Our task is to find, among 10 crystals that contain molybdenum, a crystal with a mean nearest-neighbour distance of 2.10 Å, within 0.03 Å. Each candidate gets its own r2SCAN calculation in the unnamed plane-wave code. For each candidate, the mean atomic mass is already known. Here it is:

```
candidate,structure,mean atomic mass (u)
Mo6BC3,Amm2,62
CuPtMo2,P4mm,113
TaVMoO8,Cm,41
MoSiC,I4mm,45
MoGeH2O6,R-3,27
VMoSi2Ge2,Aem2,58
Ta3WMo2,Amm2,153
NiMo3,Pm-3n,87
NiMo3B3,Cmcm,54
HfMoC,P3m1,95
```

Among crystals that contain molybdenum, a higher mean atomic mass mostly goes with a larger mean nearest-neighbour distance, judging by earlier results. That guides our choice here.

First up is VMoSi2Ge2. It comes out at 2.60 Å.

That lands too high. We choose MoGeH2O6, which has a lower mean atomic mass of 27 u, and get 1.54 Å.

That lands too low. We choose NiMo3B3, which has a higher mean atomic mass of 54 u, and get 2.09 Å.

That matches what we want, so this crystal is our answer.